Using r2SCAN in VASP 6.6.1, we searched for the thickness of a film with (11-20) faces giving a band gap of 2.066 eV for CdTe (wurtzite), to within 0.020 eV. Only the settings 6.9, 9.2, 11.5 and 13.8 Å were accessible to the calculations.

At 11.5 Å, the first result was 1.916 eV. The value was below the target, and the direction was not yet known, so we tried 13.8 Å next. This gave 1.798 eV.

The last step went the wrong way, so the next run was at 9.2 Å, on the other side. It gave 2.068 eV. That result lay close enough to the target of 2.066 eV, so no further runs were made.